We want the biaxial strain in the (10-10) plane that brings the volume per atom of Al7InN8 (P3m1) to 11.134 Å³, with a tolerance of 0.030 Å³. To find it, we run calculations with MACE-MPA-0+D3(BJ) in MACE at several settings. Only the settings -2, -1, 0, +1 and +2 % are open to us, so we work with these.

We start at +2 %. The result is 11.289 Å³. So far the result is too high. Here it helps that stretching a crystal usually gives it more volume. Following that, we move to 0 %, which gives 10.994 Å³. From the last two results, a straight line suggests about +0.9 %. So we try +1 %, the nearest available setting. The result is 11.140 Å³. We are within the tolerance now, and the search stops.